## Identifying, among films that contain lithium, a crystal with the required surface energy

Calculations with the chgnet package, using CHGNet 0.3.0, are performed candidate by candidate in order to find which of 10 films that contain lithium has a surface energy of 0.413 J/m², within 0.030 J/m².

For each candidate the mean nearest-neighbour distance has been computed before, and the results are set out here.

```
candidate       crystal structure   film  mean nearest-neighbour distance (Å)
Li2PdO2(010)                 Immm  5.7 Å                                 1.97
LiGaTe2(110)                I-42d  6.8 Å                                 2.60
LiScS2(11-20)               P-6m2  4.3 Å                                 2.47
LiAlO2(11-20)                R-3m  7.0 Å                                 1.88
Li3PS4(100)                 I-42m  8.3 Å                                 2.16
Li2TiCoO4(010)               C2/m  5.9 Å                                 1.92
Li2VAlO4(100)                Pmmn  4.0 Å                                 1.87
LiTaO3(11-20)                 R3c  7.7 Å                                 1.92
LiCoO2(11-20)                R-3m  5.7 Å                                 1.90
LiNbS2(11-20)            P6_3/mmc  6.7 Å                                 2.45
```

The choice is guided by earlier results for films that contain lithium, in which the surface energy is mostly lower where the mean nearest-neighbour distance is larger. First in line is Li3PS4(100), with a calculated surface energy of 0.238 J/m². The value lies below the target, and Li2PdO2(010), whose mean nearest-neighbour distance of 1.97 Å is smaller, is tried next. The result is 0.419 J/m². The target of 0.413 J/m² is matched to within the tolerance, and the search among the crystals stops here.